Target: an in-plane stress of 0.5 GPa for Ge2Sb2Te4Se (Cm), within 0.1 GPa. Setting: biaxial strain in the (001) plane. Method: PET-OMat-S in UPET 0.3.1. The available settings are limited to -1.5, -0.75, +0.75 and +1.5 %.

At +1.5 %, the first result is 1.0 GPa.

The value so far is too high. Since more stretching needs more tensile stress, the next run uses +0.75 %, which gives 0.5 GPa.

That is within tolerance of the target, so the search stops here after two runs.